Among 13 crystals that contain niobium, we look for one whose formation energy lies within 0.10 eV/atom of −1.22 eV/atom. The calculations use ABINIT at the PBEsol level, one candidate at a time.

The candidates and their mean nearest-neighbour distance, as found in earlier calculations, are as follows.

```json
[
  {"candidate": "NbCu3Te4", "structure": "P-43m", "mean nearest-neighbour distance (Å)": 2.59},
  {"candidate": "TiNbRhMo", "structure": "F-43m", "mean nearest-neighbour distance (Å)": 2.71},
  {"candidate": "NbAlO4", "structure": "P-4m2", "mean nearest-neighbour distance (Å)": 1.90},
  {"candidate": "ScNbO4", "structure": "P2/c", "mean nearest-neighbour distance (Å)": 1.94},
  {"candidate": "Nb3W5", "structure": "Im-3m", "mean nearest-neighbour distance (Å)": 2.77},
  {"candidate": "TaNbP2", "structure": "P-6m2", "mean nearest-neighbour distance (Å)": 2.52},
  {"candidate": "YNbO4", "structure": "I4_1/a", "mean nearest-neighbour distance (Å)": 1.95},
  {"candidate": "NbMoSiC", "structure": "P-6m2", "mean nearest-neighbour distance (Å)": 2.27},
  {"candidate": "TaNbC2", "structure": "P-6m2", "mean nearest-neighbour distance (Å)": 2.25},
  {"candidate": "K2TaNbO6", "structure": "Amm2", "mean nearest-neighbour distance (Å)": 2.11},
  {"candidate": "NbN", "structure": "rock salt", "mean nearest-neighbour distance (Å)": 2.19},
  {"candidate": "TaNbIr6", "structure": "Fm-3m", "mean nearest-neighbour distance (Å)": 2.75},
  {"candidate": "Nb3Sb", "structure": "Pm-3n", "mean nearest-neighbour distance (Å)": 2.70}
]
```

Earlier results for crystals that contain niobium show that those with a larger mean nearest-neighbour distance mostly have a higher formation energy, and this guides the choice of the next candidate.

1. The search starts with TaNbP2. Its formation energy comes out at −1.06 eV/atom.
2. As the value exceeds the target, a crystal with a smaller mean nearest-neighbour distance is chosen next. This is NbMoSiC, at 2.27 Å, and the result is −0.44 eV/atom.
3. The rule of thumb fails for NbMoSiC, whose result lies further from the target. The mean nearest-neighbour distance alone does not decide the outcome, and the search carries on. As the value exceeds the target, a crystal with a smaller mean nearest-neighbour distance is chosen next. This is K2TaNbO6, at 2.11 Å, and the result is −2.68 eV/atom.
4. A linear estimate from the last two results suggests a mean nearest-neighbour distance of roughly 2.21 Å. The nearest remaining candidate is NbN, at 2.19 Å, which yields −1.20 eV/atom.

That matches the target within the tolerance, and the search stops.